# Screening crystals of space group Cmcm by product of resistivity and mean free path

Among 11 crystals of space group Cmcm, one with a product of resistivity and mean free path of 7.38 ×10⁻¹⁶ Ω m², within 0.70 ×10⁻¹⁶ Ω m², is sought. Each candidate gets a separate PBEsol calculation in the unnamed code.

The volume per atom of every candidate is known from earlier calculations:

```
candidate  volume per atom (Å³)
AuSn                      21.48
ScSi2                     16.19
LaGa                      26.50
BaGe                      31.57
CaGa                      24.79
Pt2W                      15.01
TiB                       10.38
TaSi2                     14.73
WB                        10.26
TaGe                      16.43
NiCu2                     10.96
```

The choice draws on earlier results for crystals of space group Cmcm: there, a larger volume per atom usually comes with a larger product of resistivity and mean free path.

For CaGa, the first candidate, the product of resistivity and mean free path comes out as 17.93 ×10⁻¹⁶ Ω m².

Above the target. Next is TaGe, whose volume per atom is smaller at 16.43 Å³, giving 12.64 ×10⁻¹⁶ Ω m².

The value exceeds the target, which points to a smaller volume per atom. TaSi2, with 14.73 Å³, gives 12.77 ×10⁻¹⁶ Ω m².

Contrary to the rule, the result for TaSi2 is further from the target. Other factors besides the volume per atom play a part, and the search proceeds. Since the result lies above the target, NiCu2 comes next, with a smaller volume per atom of 10.96 Å³. Its value is 10.43 ×10⁻¹⁶ Ω m².

Too high, so the search moves to a smaller volume per atom and takes WB (10.26 Å³), which yields 7.00 ×10⁻¹⁶ Ω m².

This crystal fits the target, and no further candidates are needed.